We require the pressure that brings the band gap of Si (P6_3/mmc) to 0.932 eV (tolerance 0.009 eV). Runs were made with VASP at the mBJ level. All structures were first relaxed at the PBEsol level. Only the settings 0, 2, 4 and 8 GPa are available for calculation.

Starting at 0 GPa, the value obtained is 1.107 eV. Because the first setting was at the edge of the range and its value was too high, the remaining settings all lie in one direction. 4 GPa follows and returns 1.018 eV. The last two runs, joined by a straight line, point to about 7.9 GPa. The run at 8 GPa, the nearest available, gives 0.933 eV. That lies within tolerance, and no further runs are needed.